Search among crystals of space group P3m1 for a target minimum optical phonon frequency

This section searches 10 crystals of space group P3m1 for a minimum optical phonon frequency of 30 cm⁻¹ ± 3 cm⁻¹. Calculations use PBE in VASP 6.6.1, one candidate at a time.

Values of the mean nearest-neighbour distance, known from earlier calculations, are:

```
candidate,mean nearest-neighbour distance (Å)
LuY2Ni3Sb3,2.72
Zn5CdSe2S4,2.39
Al3NiPt,2.49
Zn2HgTe2S,2.56
CdAg2Sn,2.95
ZnHgTeS,2.50
Hg2TeS,2.67
YGaO3,2.00
GaBiN2,2.08
GaCuSeS,2.35
```

Earlier results for crystals of space group P3m1 show that those with a larger mean nearest-neighbour distance mostly have a lower minimum optical phonon frequency. This guides the choice of candidates. Hg2TeS is calculated first. Result: 17 cm⁻¹. Below target. A candidate with a smaller mean nearest-neighbour distance is taken: Zn2HgTe2S, mean nearest-neighbour distance = 2.56 Å, giving 24 cm⁻¹. Linear estimate from the last two results: mean nearest-neighbour distance ≈ 2.47 Å. Nearest remaining candidate: Al3NiPt (2.49 Å), result 141 cm⁻¹. A straight line through the last two results puts the target at a mean nearest-neighbour distance of about 2.56 Å. Of the candidates left, ZnHgTeS comes nearest, at 2.50 Å, and it gives 31 cm⁻¹. This crystal fits the search, which ends after four runs.